This search seeks the biaxial strain in the (001) plane for which the mean nearest-neighbour distance of Mg2SiSnN4 (I-4) equals 1.885 Å within 0.001 Å. All runs are SevenNet-l3i5 calculations in SevenNet. Only the settings -3, -2, -1 and 0 % are available for calculation.

At 0 %, the first run yields 1.898 Å. The search has so far given a value that is too high. We used the fact that stretching a crystal usually moves its atoms apart to choose the next setting. That setting is -1 %. The result is 1.894 Å. The last two runs, joined by a straight line, point to about -3.2 %. The closest available setting, -3 %, gives 1.885 Å. The deviation from 1.885 Å is within the tolerance. In total, the search took three runs.